We want a volume per atom of 13.89 Å³ for TiSnPb2O6 (Pmm2), within 0.01 Å³. The setting to change is the biaxial strain in the (010) plane. All runs are PBE calculations in VASP. We can only run the calculation at 0, +0.5, +1 and +1.5 %. No other settings are available.

The first setting is 0 %. It gives 13.81 Å³. With the value too low, and knowing that stretching a crystal usually gives it more volume, we choose +1 %. This run gives 13.99 Å³.

Fit a straight line to the last two points. It predicts the target at about +0.44 %. So we try +0.5 %, which gives 13.90 Å³. That is within the tolerance, so the search stops here.

All runs described above are listed here in order.

| strain (%) | volume per atom (Å³) |
|---|---|
| 0 | 13.81 |
| 1 | 13.99 |
| 0.5 | 13.90 |